I looked for the biaxial strain in the (0001) plane at which the mean nearest-neighbour distance of GaAlAs2 (R3m) comes to 2.443 Å, within 0.001 Å, using PBE+D3(BJ) in CP2K 2026.2. We can only run the calculations at -1, 0, +1 and +2 %.

Starting at 0 % gives 2.456 Å. The value so far is too high. Since stretching a crystal usually moves its atoms apart, the next run was -1 %, which gave 2.443 Å. -1 % gives 2.443 Å, which meets the target. The search took two runs.